Finding the biaxial strain in the (001) plane that gives Al3BN4 (P-43m) the wanted mean nearest-neighbour distance

We want the biaxial strain in the (001) plane at which Al3BN4 (P-43m) has a mean nearest-neighbour distance of 1.762 Å, within 0.001 Å. The calculations for this are done with PET-OMat-S in UPET 0.3.1. Only the settings 0, +1.2, +2.4 and +3.6 % can be used for the runs, so we have to pick from this list.

We start at 0 % and get 1.747 Å. So far the value is too low. Here some physics helps: stretching a crystal usually moves its atoms apart. Following that, we try +1.2 % and get 1.755 Å. With a straight line through the two latest results, we expect the target near +2.3 %. The nearest setting we have is +2.4 %, and there we get 1.762 Å. This result is within the tolerance, and we are done after three runs.